### Finding the biaxial strain in the (001) plane that brings Mn2Fe3Ni7 (Fmmm) to a chosen maximum atomic spin moment

We look for the biaxial strain in the (001) plane that brings the maximum atomic spin moment of Mn2Fe3Ni7 (Fmmm) to 2.77 μB, within 0.01 μB, using PBEsol calculations in VASP 6.6.1. Each candidate setting must come from this list: -1, -0.5, 0, +0.5 and +1 %.

At 0 %, the calculation returns 2.75 μB.

We are below the target but cannot yet tell which way to move, so the next run uses +1 % and returns 2.80 μB.

A straight line through the last two runs reaches the target at about +0.40 %. The nearest available setting is +0.5 %, and it gives 2.77 μB.

That is within the tolerance, so the search stops here.